Target: a band gap of 2.018 eV for TaNbO5 (Pm), within 0.030 eV. The biaxial strain in the (001) plane is varied in PBEsol runs with VASP 6.6.1. Calculations can be done at -1.5, -0.75, 0, +0.75 and +1.5 % and at no other settings.

The search starts at 0 %, which gives 1.722 eV. Too low. One run gives no direction, so the second is at +0.75 %, giving 1.561 eV. From the last two runs, a straight line points to about −1.38 %. Running at the nearest setting, −1.5 %, gives 2.106 eV. The target lies between the results at −1.5 % and 0 %, so the next run is at −0.75 %, between them: 2.011 eV. This meets the target of 2.018 eV within tolerance, and no further runs are needed.

The table lists every run from this page in the order it was made.

| strain (%) | band gap (eV) |
|---|---|
| 0 | 1.722 |
| 0.75 | 1.561 |
| −1.5 | 2.106 |
| −0.75 | 2.011 |